The task is to find which of 12 crystals that contain carbon reaches a density of 4.31 g/cm³ ±0.20 g/cm³. Candidates are run one by one with LDA in VASP. Candidates and their known mean atomic mass:

| candidate | mean atomic mass (u) |
|---|---|
| Si7C (Pm) | 26.08 |
| RbCdCO3F (P-6m2) | 39.55 |
| LiC (Immm) | 9.48 |
| BaC2 (C2/c) | 53.78 |
| Ti3AlC2 (P6_3/mmc) | 32.43 |
| Ta2CN (P4/mmm) | 96.98 |
| La3PbC (Pm-3m) | 127.19 |
| Be2C (antifluorite) | 10.01 |
| Ti3AlC (Pm-3m) | 36.52 |
| Mg2C3 (C2/m) | 16.93 |
| Nb2AlC (P6_3/mmc) | 56.20 |
| V2AlC (P6_3/mmc) | 35.22 |

For crystals that contain carbon, previous calculations show mean atomic mass and density mostly rising together: a higher mean atomic mass, a higher density. The choice follows from that. Mg2C3 goes first and gives a density of 2.71 g/cm³. Too low. A higher mean atomic mass should help, so the next candidate is V2AlC, with a mean atomic mass of 35.22 u. It gives 5.11 g/cm³. Joining the last two results by a straight line, the target falls at a mean atomic mass of about 29.12 u. Next is Si7C, at 26.08 u: 2.57 g/cm³. Linear estimate: the target sits at a mean atomic mass near 32.34 u. Of the remaining candidates, Ti3AlC2 (32.43 u) is closest, giving 4.43 g/cm³. It matches 4.31 g/cm³, which ends the search after four runs.